At which biaxial strain in the (0001) plane does the band gap of Al2AsP (R3m) reach 1.97 eV, within 0.01 eV? Calculations with G0W0@PBE in VASP 6.6.1 are used to find out. All structures had been relaxed with PBEsol before these calculations. The accessible settings are limited to -1, -0.5, 0, +0.5 and +1 %.

Starting at 0 %, the calculation returns 2.05 eV. Since the value is too high and one run cannot indicate the direction, +1 % is tried next and gives 2.10 eV. By a linear estimate from the two most recent runs, the target lies at about -1.60 %. At -1 %, the nearest available setting, the result is 1.97 eV. This meets the tolerance. The search is complete.